The aim is to establish, by r2SCAN calculations in the unnamed code, the biaxial strain in the (001) plane at which the in-plane stress of Ta3Nb4VN8 (Cm) equals 17.8 GPa to within 2.0 GPa. Runs are limited to -2.4, -1.2, +1.2 and +2.4 %, and no intermediate settings are available.

We began at -2.4 %, which gives -19.9 GPa. The result stands too low, and more stretching needs more tensile stress. On that basis -1.2 % is chosen next and gives -9.4 GPa. A straight line through the last two runs reaches the target at about +1.9 %. The nearest available setting is +2.4 %, which gives 16.5 GPa. That is close enough to the target, and the search stops at this point.

For reference, all runs are tabulated below in chronological order.

```
strain (%)	in-plane stress (GPa)
-2.4	-19.9
-1.2	-9.4
2.4	16.5
```